# Search over pressure for a chosen net spin moment per atom of MnFe2Co4Ni5 (Pmmm)

This search sought the pressure giving MnFe2Co4Ni5 (Pmmm) a net spin moment per atom of 1.25 μB, within 0.01 μB. All runs used PBEsol with the unnamed code. Runs were possible only at 0, 4, 8 and 12 GPa.

A first calculation at 0 GPa returned 1.34 μB. An initial value above the target, obtained at the limit of the range, left settings on only one side to try. Next was 8 GPa: 1.25 μB. As this lay within the tolerance, the search stopped here, having used two runs.